Finding the biaxial strain in the (0001) plane that gives BaSrTi2O6 (R3m) a target band gap

For BaSrTi2O6 (R3m) we ask which biaxial strain in the (0001) plane gives a band gap of 3.29 eV within 0.01 eV. The answer comes from a series of r2SCANh calculations carried out in VASP. The crystal structures were relaxed beforehand with a different method, PBEsol. Only -2, -1, 0, +1 and +2 % can be chosen as settings for a run.

The first run, at +1 %, gives 3.40 eV.

The value is above the target, but one run does not show the direction. So we try −1 %, which gives 3.29 eV.

This is close enough to 3.29 eV, so the search is complete after two runs.